Task: among 11 crystals that contain tantalum, find one whose Young's modulus is 153 GPa, within 10 GPa. Candidates are computed one after another. We use PET-OMAD-S in UPET 0.3.1. The formation energies below are taken from earlier calculations, one per candidate.

| candidate | structure | formation energy (eV/atom) |
|---|---|---|
| Ta2NbMoP4 | Pmm2 | −0.97 |
| TaRuWMo | F-43m | −0.10 |
| TaNbSiGe | Pmm2 | −0.34 |
| TaMo | CsCl type | −0.17 |
| ZrTaC2 | P4/mmm | −0.85 |
| Ta6AlSiC4 | P-6m2 | −0.63 |
| HfTa2C3 | Immm | −0.84 |
| TaMoCN | R3m | −0.59 |
| TaNb3As2N2 | Cm | −0.81 |
| HfTaSi | Ima2 | −0.70 |
| TiTa3C4 | Pm-3m | −0.80 |

Earlier results for crystals that contain tantalum show a pattern. Those with a higher formation energy mostly have a lower Young's modulus. This guides the choice.

The search begins with Ta6AlSiC4. It gives 299 GPa. This is too high. So a crystal with a higher formation energy comes next. That is TaMo, with a formation energy of −0.17 eV/atom. It gives 147 GPa. This crystal is the one we were looking for. The search ends.